The aim is to find the strain along [001] under uniaxial stress that brings the mean nearest-neighbour distance of Fe3Co5 (Pmm2) to 2.4433 Å with a tolerance of 0.0006 Å. Calculations are carried out at the MACE-MPA-0 level in MACE 0.3.16. No settings other than -1.5, -0.75, 0, +0.75 and +1.5 % were included in the calculations.

At 0 %, the first run returns 2.4404 Å.
The present value is too low. Because stretching a crystal usually moves its atoms apart, the appropriate next setting is +1.5 %, and this yields 2.4457 Å.
A linear estimate from the two latest runs gives approximately +0.82 %. Running at the nearest available setting, +0.75 %, yields 2.4429 Å.
As this matches 2.4433 Å within the tolerance, the procedure is complete after three runs.